Aim: among 13 crystals of space group P4/mmm that contain lead, find one with a Young's modulus of 35.90 GPa, within 8.00 GPa. Candidates are calculated one by one with PBEsol in VASP. Earlier calculations already provide the formation energies of the candidates, shown here:

| candidate | formation energy (eV/atom) |
|---|---|
| HgPbS2 | -0.27 |
| NbGaPb2O6 | -1.95 |
| Sr2TiPbO6 | -2.45 |
| SrSn2PbO6 | -1.88 |
| SnPb | 0.13 |
| NaPb | -0.14 |
| BaSn2PbO6 | -1.88 |
| CaPb | -0.58 |
| ZrHfPb2O6 | -2.58 |
| NaPbO2 | -1.23 |
| SnPb3Te3Se | -0.38 |
| SrHf2PbO6 | -3.05 |
| MgPbS2 | -0.86 |

Among crystals of space group P4/mmm that contain lead, those whose formation energy is higher have mostly shown a lower Young's modulus in earlier results. The search uses this as a guide. Starting with SnPb3Te3Se, the calculated Young's modulus is 69.86 GPa. This is too high. The next candidate should have a higher formation energy. SnPb, at 0.13 eV/atom, gives 31.93 GPa. With this result the search has found its crystal, after two runs.